A search over the pressure for a target mean nearest-neighbour distance of Ru (hcp)

We seek the pressure at which Ru (hcp) has a mean nearest-neighbour distance of 2.644 Å. A deviation of 0.001 Å is accepted. The mean nearest-neighbour distance is calculated with PBE, using Quantum ESPRESSO 7.5. The choice of setting is limited. A run can be made at 0, 2, 4, 6 and 8 GPa only.

A first calculation at 0 GPa yields 2.659 Å. So far the result is too high. It is known that pressure usually brings the atoms closer together. The search therefore moves to 4 GPa. The value there is 2.649 Å.

A straight line through the two latest results suggests about 6.0 GPa. Since 6 GPa is the nearest setting, we run there. It gives 2.644 Å. The target of 2.644 Å is thus met. The search required three runs.